Target: a volume per atom of 22.0 Å³ for ZnHgS2 (P3m1), within 0.1 Å³, reached by adjusting the pressure. Each run is an r2SCAN calculation in the unnamed code. No settings other than 0, 1, 2 and 3 GPa are available for runs.

First, 0 GPa is tried, giving 22.6 Å³. The value so far is too high. Since pressure lowers the volume per atom, 2 GPa was run next. It gave 22.0 Å³. The target of 22.0 Å³ is met within the tolerance. The search is complete after two runs.